**The minimum optical phonon frequency of LiCl (rock salt) as a function of the biaxial strain in the (110) plane**

At what biaxial strain in the (110) plane does the minimum optical phonon frequency of LiCl (rock salt) come to 181.7 cm⁻¹, within a tolerance of 3.0 cm⁻¹? This is settled by calculations at the LDA level in Quantum ESPRESSO 7.5. Calculations are, however, available only at -2, -1, +1 and +2 %, so the answer must be drawn from these settings alone.

A first calculation at −1 % produces 231.1 cm⁻¹. To learn how the value responds, a second calculation is carried out at +2 %, the first having come out too high. It yields 181.8 cm⁻¹. With the target met to within the tolerance, nothing further is required.